Screening crystals of space group F-43m for a set value of mean nearest-neighbour distance

Candidates from a set of 13 crystals of space group F-43m are calculated in turn, with SevenNet-l3i5 in SevenNet, until one has a mean nearest-neighbour distance within 0.030 Å of 2.137 Å.

The table gives the known mean atomic mass for every candidate.

| candidate | mean atomic mass (u) |
|---|---|
| MgZnRh4O8 | 45.0 |
| Fe2RuSn | 82.9 |
| BaCaInRuO6 | 48.9 |
| GaW4Se8 | 110.5 |
| FeCoNi2 | 58.0 |
| TiAlWMo | 88.7 |
| CaSO4 | 22.7 |
| LiAlFe4Se8 | 63.5 |
| BaSrLiReO6 | 51.4 |
| Ta4AlTe8 | 136.3 |
| BaLiLuTeO6 | 54.3 |
| TaNbCr4 | 80.3 |
| CaLiAlAg | 45.5 |

Among crystals of space group F-43m, a higher mean atomic mass has mostly gone with a larger mean nearest-neighbour distance in earlier results. The choice of candidates follows this.

The calculation for MgZnRh4O8, the first candidate, yields 2.042 Å. A value below the target calls for a higher mean atomic mass. The choice is BaLiLuTeO6, whose mean atomic mass is 54.3 u, and its result is 2.121 Å. The calculation for BaLiLuTeO6 gives 2.121 Å, which meets the target.